Which of 14 crystals of space group Pmn2_1 has a minimum optical phonon frequency of 141.21 cm⁻¹, within 4.00 cm⁻¹? The minimum optical phonon frequency is calculated for one candidate at a time, with SevenNet-l3i5 in SevenNet 0.13.0. The following table lists the candidates together with their bulk modulus, taken from earlier calculations.

| candidate | bulk modulus (GPa) |
|---|---|
| Mg2GaAgS4 | 55.86 |
| HfNiSi2 | 150.74 |
| PbSO4 | 28.53 |
| NiPdSi2 | 157.73 |
| ZrTiSi2 | 143.00 |
| BaCaH4 | 30.51 |
| FeBiCl | 41.94 |
| CrCoB2 | 249.35 |
| CoNiB2 | 291.20 |
| NiAg2Sn | 104.38 |
| PdPtSiGe | 135.09 |
| ZnAg2SiS4 | 58.74 |
| Si2Ge3Sn | 65.74 |
| GaAgHg2S4 | 53.05 |

In the earlier results for crystals of space group Pmn2_1, the minimum optical phonon frequency was mostly higher for crystals whose bulk modulus is higher. This trend guided the order in which candidates were examined. For the first candidate, BaCaH4, a value of 49.14 cm⁻¹ is found. With the result too low, NiPdSi2 is taken next, as its bulk modulus of 157.73 GPa is higher. It gives 77.75 cm⁻¹. A crystal with a higher bulk modulus is required, as the last value is too low. CoNiB2, whose bulk modulus is 291.20 GPa, yields 138.37 cm⁻¹. The target 141.21 cm⁻¹ is thereby met, so this crystal was taken as the one looked for.